The target is a formation energy of -2.52 eV/atom, within 0.08 eV/atom, among 12 crystals of space group P1. The formation energy is obtained for one candidate at a time from r2SCAN calculations in the unnamed code. Earlier calculations provide the mean nearest-neighbour distance for each candidate, as given in the following table.

| candidate | mean nearest-neighbour distance (Å) |
|---|---|
| Si3GeN4O2 | 1.6768 |
| Si3SnO8 | 1.6417 |
| AlIn5SbAs3N2 | 2.2932 |
| ScGa11Ge6O30 | 1.8173 |
| GeSnSeS3 | 2.2792 |
| AlAgSiTeSe3 | 2.3988 |
| Li2ZnGeTe2Se2 | 2.4881 |
| Co6PtRh4Ir | 2.5289 |
| HfZn3AlGa2 | 2.7454 |
| Al2InB3Sb5As | 2.3218 |
| AlIn5SbAs3PN | 2.3716 |
| InCuSeS | 2.3763 |

The choice is guided by earlier results for crystals of space group P1, in which those with a larger mean nearest-neighbour distance mostly also have a higher formation energy.

1. The first candidate is GeSnSeS3, whose formation energy comes out as -0.41 eV/atom.
2. Since the value is too high, a candidate with a smaller mean nearest-neighbour distance follows, namely Si3GeN4O2 with 1.6768 Å. The calculation gives -1.54 eV/atom.
3. As the value exceeds the target, the next candidate is chosen with a smaller mean nearest-neighbour distance. This is Si3SnO8 (1.6417 Å), which yields -2.56 eV/atom.

The search is complete, since this crystal meets the target, -2.52 eV/atom.